This search determines the biaxial strain in the (100) plane that brings the volume per atom of Ba2ZrTiO6 (P4/mmm) to 14.234 Å³ (tolerance 0.020 Å³). Each run is a PBE calculation in Quantum ESPRESSO 7.5. Runs are available only at -0.5, 0, +0.5 and +1 %.

The first run, at 0 %, gives 14.086 Å³. The current value is too low, and stretching a crystal usually gives it more volume. This points to +1 % as the next setting. It gives 14.276 Å³.

The results at 0 % and +1 % lie on either side of the target. The run at +0.5 % in between gives 14.180 Å³. Between the adjacent settings +0.5 % and +1 % the result crosses 14.234 Å³, yet neither run is within the tolerance. Of the two, +1 % is closer, giving 14.276 Å³. A linear estimate puts the crossing at about +0.78 %.